### On the isotropic strain required for a given shortest interatomic distance of AlN (zinc blende)

The aim is to find the isotropic strain at which the shortest interatomic distance of AlN (zinc blende) equals 1.85 Å, within a tolerance of 0.01 Å. The calculations use LDA in the unnamed plane-wave code. The set of settings at which calculations were possible is limited to -3, -2.5, -1.5, 0 and +2 %.

The first calculation, at 0 %, gives 1.88 Å.
The value obtained so far is too high. Since stretching the lattice lengthens the bonds, the next run uses -2.5 %, which gives 1.83 Å.
Drawing a straight line through the two most recent results suggests about -1.50 %. The run is therefore made at -1.5 %, the nearest available setting, and yields 1.85 Å.
This value meets the target of 1.85 Å within the tolerance, so no further runs are required.